## Maximum zone-centre phonon frequency without LO shift among crystals of space group R-3m that contain palladium

Among 10 crystals of space group R-3m that contain palladium, a crystal with a maximum zone-centre phonon frequency without LO shift within 4 cm⁻¹ of 296 cm⁻¹ is sought. Each candidate is calculated in turn with EAM, using LAMMPS 22 Jul 2025. Earlier calculations give the bulk modulus for every candidate, as shown in the following table.

| candidate | bulk modulus (GPa) |
|---|---|
| Co2Ni2Pd | 172 |
| Co3Pd2 | 184 |
| Co2NiPd | 164 |
| Fe3Pd2 | 155 |
| Co2Ni4Pd | 174 |
| Ni2PdPt | 178 |
| Pd2Pt3 | 270 |
| AuPd4 | 185 |
| Pd5Pt3 | 257 |
| Co3Pd | 177 |

Among crystals of space group R-3m that contain palladium, a higher bulk modulus has mostly gone with a lower maximum zone-centre phonon frequency without LO shift in earlier results, and the search uses this as a guide. The first candidate is Pd5Pt3, with a maximum zone-centre phonon frequency without LO shift of 229 cm⁻¹. The value is too low, so we turn to Co3Pd2, whose bulk modulus is lower at 184 GPa. Its result is 276 cm⁻¹. Being below the target, this calls for a lower bulk modulus. Co2NiPd, at 164 GPa, gives 307 cm⁻¹. Joining the last two results by a straight line gives about 171 GPa as the bulk modulus for the target. Co2Ni2Pd, with 172 GPa, is nearest among those left and gives 299 cm⁻¹. With a result inside the tolerance, this is the crystal sought, found after four runs.